**Finding the biaxial strain in the (111) plane that gives CaS (rock salt) a chosen mean nearest-neighbour distance**

For CaS (rock salt), we look for the biaxial strain in the (111) plane at which the mean nearest-neighbour distance equals 2.8341 Å within 0.0020 Å. Each run uses PBEsol in GPAW 26.7.0. The calculations cover only the settings -0.8, 0, +0.8 and +1.6 %.

The first run, at -0.8 %, gives 2.8110 Å.

The value so far is too low. Since stretching a crystal usually moves its atoms apart, the next run moves to +0.8 %, which gives 2.8299 Å.

The last change points the right way without reaching the target, so we push on to +1.6 %. There we find 2.8395 Å.

The settings +0.8 % and +1.6 % are neighbours, and the target 2.8341 Å lies between their results, yet neither result falls within the tolerance. The closer of the two is +0.8 %, with 2.8299 Å. A straight line between the two results reaches the target at about +1.15 %.